**Dependence of the volume per atom of WSiC2 (Pm) on strain along [010] under uniaxial stress**

The question was at which strain along [010] under uniaxial stress the volume per atom of WSiC2 (Pm) comes to 11.670 Å³, within 0.004 Å³. We answered it with r2SCAN calculations in VASP 6.6.1. The calculations are limited to 0, +0.5, +1 and +1.5 %.

At 0 %, the first calculation gave 11.615 Å³.
So far the result is too low. It is known that stretching a crystal usually gives it more volume. The search therefore moves to +1 %. There the value is 11.670 Å³.
This meets the tolerance. In total, the search required two runs.